Search for the share of Al replaced by Sn that gives Al3Cu2 (P-3m1) a target distance to the site's neighbours

The question is at which share of Al replaced by Sn the distance to the site's neighbours of Al3Cu2 (P-3m1) reaches 2.889 Å, within 0.009 Å. Calculations with RPBE in SIESTA answer it. Runs are possible only at the following settings: 0, 5.56, 11.11 and 16.67 %.

The first setting is 16.67 %. It yields 2.997 Å. Step one took the extreme setting. The value came out too high. This leaves settings on a single side. 5.56 % is chosen next. The result is 2.884 Å. The target of 2.889 Å is met within the tolerance. The search stops here. Interpolation between the runs places the exact value of 2.889 Å at about 6.05 %.